### Biaxial strain in the (11-20) plane needed for a target volume per atom in Zn5CdSeS5 (P3m1)

Task: find the biaxial strain in the (11-20) plane at which the volume per atom of Zn5CdSeS5 (P3m1) reaches 21.9 Å³, within 0.1 Å³. Calculations with PBE in GPAW. Runs are available only at -2, -1, 0, +1 and +2 %.

The first calculation, at +2 %, gives 22.1 Å³. Value so far is too high. Since stretching a crystal usually gives it more volume, the next setting is 0 %, which gives 21.6 Å³. Estimate by straight line: +1.2 %. Next run at +1 %: 21.9 Å³. The result is close enough to 21.9 Å³. Search ends.